# The formation energy across crystals that contain zirconium and the search for a desired value

Among 8 crystals that contain zirconium, we seek one whose formation energy is -0.9808 eV/atom within 0.1000 eV/atom, calculating candidates one by one with LDA in VASP 6.6.1.

For each candidate, the mean atomic mass is available beforehand, as shown below.

| candidate | mean atomic mass (u) |
|---|---|
| CaZr2PbO6 (P4/mmm) | 52.57 |
| ZrTaSiN (R3m) | 78.57 |
| ZrTiN2 (P4/mmm) | 41.78 |
| Zr2MoC2N (P3m1) | 52.74 |
| ZrHf4N5 (Immm) | 87.52 |
| SrCaZr2O6 (Imm2) | 40.61 |
| ZrIn3N4 (Pm-3m) | 61.46 |
| ZrTiO4 (Pmmn) | 33.85 |

In earlier results for crystals that contain zirconium, the mean atomic masses and formation energies have mostly risen together, a higher mean atomic mass usually meaning a higher formation energy. The selection follows this pattern.

First in line is ZrIn3N4, with a calculated formation energy of -0.4184 eV/atom.

As the result exceeds the target, the next candidate should have a lower mean atomic mass. Zr2MoC2N, with 52.74 u, yields -0.9335 eV/atom.

This is the crystal that was looked for, and no further candidates need be examined.